This section looks at the volume per atom of BaTiO3 (cubic perovskite). We look for the strain along [001] under uniaxial stress where it equals 12.62 Å³, within 0.01 Å³. All runs use PBEsol in Quantum ESPRESSO. Only the following settings are possible for the runs: 0, +1.5, +3 and +4.5 %.

We begin with a run at 0 %. It gives 12.53 Å³. The value so far is too low. We know that stretching a crystal usually gives it more volume. So the next run used +3 %. It gave 12.72 Å³. A linear estimate from the last two runs gives about +1.4 %. The closest setting we have is +1.5 %. The run there gives 12.62 Å³. This result is within the tolerance. The search took three runs in total.